**Setting the density of C (P6_3/mmc) by varying the biaxial strain in the (0001) plane**

The aim is the biaxial strain in the (0001) plane at which C (P6_3/mmc) has a density of 2.275 g/cm³, to within 0.008 g/cm³. Calculations use GFN1-xTB in tblite 0.8.0. The available settings are -1.2, 0, +1.2 and +2.4 %. No other setting can be run.

The first run, at -1.2 %, gives 2.382 g/cm³. It is known that stretching a crystal usually lowers its density. Because the current value is too high, the next run used 0 % and obtained 2.332 g/cm³. The last two runs, joined by a straight line, point to about +1.4 %. At +1.2 %, the nearest available setting, the result is 2.280 g/cm³. This is within the tolerance. The search is complete after three runs.